The aim is to find, among 15 crystals of two elements, a crystal with a phonon-limited resistivity at 300 K of 9.54 μΩ cm, accepted within 2.00 μΩ cm. Each candidate is calculated separately with r2SCAN, using the unnamed code. Previous calculations have determined the Drude plasma energy of each candidate. These values are collected in the table below.

| candidate | Drude plasma energy (eV) |
|---|---|
| ZrSi2 (Cmcm) | 3.8 |
| TiRh3 (Cu3Au type) | 6.2 |
| WP2 (C2/m) | 2.9 |
| AlCo (CsCl type) | 3.8 |
| Pt3Ir (P4/mmm) | 7.2 |
| AgW3 (Cu3Au type) | 6.4 |
| NiS (NiAs type) | 4.5 |
| Al2Au (antifluorite) | 7.7 |
| Pt3Ru (P4/mmm) | 7.1 |
| Ti2C (R-3m) | 3.8 |
| TaNb (CsCl type) | 9.0 |
| CuPt (P4/mmm) | 6.9 |
| CoRu2 (P-62m) | 4.6 |
| TaMo2 (I4/mmm) | 7.0 |
| Ti2O (CdI2 type) | 3.8 |

In earlier results for crystals of two elements, the phonon-limited resistivity at 300 K mostly falls as the Drude plasma energy rises, so that a higher Drude plasma energy goes with a lower phonon-limited resistivity at 300 K. The candidates are chosen accordingly.

The first candidate is Ti2O, with a calculated phonon-limited resistivity at 300 K of 19.68 μΩ cm.

Since the value is too high, a candidate with a higher Drude plasma energy is chosen next. This is CoRu2, whose Drude plasma energy is 4.6 eV, and its result is 28.10 μΩ cm.

Contrary to the rule of thumb, CoRu2 lies further from the target than the previous candidate. This shows that the Drude plasma energy is not the only factor, and the search goes on. Because the value is too high, the search turns to Pt3Ru, which has a higher Drude plasma energy (7.1 eV). The calculation gives 10.62 μΩ cm.

That meets the target of 9.54 μΩ cm within the tolerance, and the search stops after three runs.